Runs with SevenNet-l3i5 in SevenNet 0.13.0 are made on 15 crystals that contain vanadium, one candidate at a time, to find one with a density of 5.842 g/cm³ to within 0.100 g/cm³. Below, for each candidate, is its mean atomic mass, which is known beforehand.

```
candidate      structure  mean atomic mass (u)
LiVS2               C2/m                 30.50
V2Mn2SiGe           P4mm                 52.08
Y2VGaO7               Cm                 37.32
ZrVP                Pnma                 57.71
Zr2V2SiGe           P4mm                 64.17
TiVN2             P4/mmm                 31.71
ZrVN2Cl            I-4m2                 41.13
NbV2B6              R-3m                 28.85
ZrV3Si2Ge2            Pm                 55.69
V2Ni        antifluorite                 53.53
VNi3              I4/mmm                 56.76
TiNbVN3             Imm2                 38.96
TiVSi2Ge2           F222                 50.04
V6SiGe              Pm-3                 50.80
TiVSi4              Amm2                 35.19
```

Previous results suggest that, for crystals that contain vanadium, the density is mostly higher where the mean atomic mass is higher. Candidates are picked with this in mind.

A first run on V6SiGe returns a density of 6.342 g/cm³.

As the result is above the target, the next candidate should have a lower mean atomic mass. ZrVN2Cl, at 41.13 u, comes out at 4.488 g/cm³.

On a straight line through the last two results, the target would lie at a mean atomic mass of roughly 48.19 u. Among the remaining candidates TiVSi2Ge2 comes closest, with 50.04 u. It gives 5.825 g/cm³.

That is the one. Three runs in all.